## Lattice parameter a of VSiGe (F222) as a function of share of V replaced by Hf

For VSiGe (F222), the share of V replaced by Hf is sought at which the lattice parameter a equals 5.09 Å, within 0.02 Å. Calculations with PBEsol, carried out in GPAW, provide the answer. It should be understood that results can be obtained solely at 0, 25, 50, 75 and 100 %.

The first run, at 50 %, gives 4.90 Å. As the result is too low and its dependence on the setting is not yet known, a second run is carried out at 0 %. The value obtained is 4.64 Å. Drawing a straight line through the two most recent results, one expects the target at roughly 87 %. At 75 %, the nearest setting to this, the value is 5.01 Å. On a linear estimate from the preceding two runs, the target should be met near 91 %. The next run is at 100 %, the nearest setting available, and gives 5.09 Å. This value lies within the tolerance, so no further runs are needed.

The runs described above are listed below in the order in which they were carried out.

```
share replaced (%)  a (Å)
50                   4.90
0                    4.64
75                   5.01
100                  5.09
```